At which pressure does the minimum direct gap of AlH3 (R-3c) reach 4.28 eV, within 0.03 eV? Calculations with HSE06@PBE in GPAW answer this. The crystal structures were relaxed beforehand with PBEsol. The available settings are 0, 1.5, 3, 4.5 and 6 GPa, and no other values can be run.

Starting at 0 GPa, we obtain 3.78 eV. Next comes 3 GPa, which gives 4.16 eV. It is chosen because the first run, made at the extreme setting, gave a value that was too low, so only settings on the opposite side are left to try. A straight line through the last two runs reaches the target at about 3.9 GPa. The nearest available setting is 4.5 GPa, which gives 4.29 eV. No more runs are needed, since this result is within the tolerance of the target.